At what pressure does SrO (rock salt) reach a minimum direct gap of 3.306 eV, within 0.006 eV? Calculations with WC in Elk 10.4.9 can answer that, as follows. Before these calculations, the structures had been relaxed with a different method, r2SCAN. Only the following settings can be run: 0, 2, 4, 6 and 8 GPa.

Starting at 2 GPa, the calculation gives 3.282 eV.

Since the result is too low and a single run cannot tell the direction, I checked 0 GPa as well. The result there is 3.309 eV.

That falls within the tolerance around the target, which ends the search.

Interpolated between the calculated points, the setting for exactly 3.306 eV is roughly 0.22 GPa.